### Choice of number of layers to reach a specified ionisation energy for WS2 (P6_3/mmc)

For WS2 (P6_3/mmc), the number of layers is sought at which the ionisation energy equals 5.371 eV within 0.030 eV. The search uses rev-vdW-DF2 as implemented in Quantum ESPRESSO. The available runs are restricted to 1, 2, 3 and 5 layers.

Run one is made at 1 layer and gives 5.922 eV. Next is 3 layers, which gives 5.446 eV. It was chosen because the first run, at an extreme of the range, gave a value above the target, so only one side of the range was left to search.

The change was in the right direction but too small. A run further along, at 5 layers, gives 5.382 eV. The result is within tolerance, which concludes the search.